# Search over pressure for a chosen change in volume per atom of BN (zinc blende)

Target for BN (zinc blende): a change in volume per atom of -0.50 %, within 0.08 %. I vary the pressure and calculate each setting with PBE in CP2K 2026.2. My calculations are restricted to 2, 4, 6 and 8 GPa, so the answer has to come from those runs.

At 8 GPa the first run gives -2.07 %.

My first run was at one end of the range of settings, and its value came out too low. That leaves only settings on one side, so I ran 6 GPa next. It gives -1.57 %.

A straight line through the last two runs reaches the target at about 1.7 GPa. The nearest available setting is 2 GPa, which gives -0.54 %.

This is close enough to -0.50 %, and the search ends.

Below is each run from the steps above, kept in the order I carried them out.

| pressure (GPa) | change in volume (%) |
|---|---|
| 8 | -2.07 |
| 6 | -1.57 |
| 2 | -0.54 |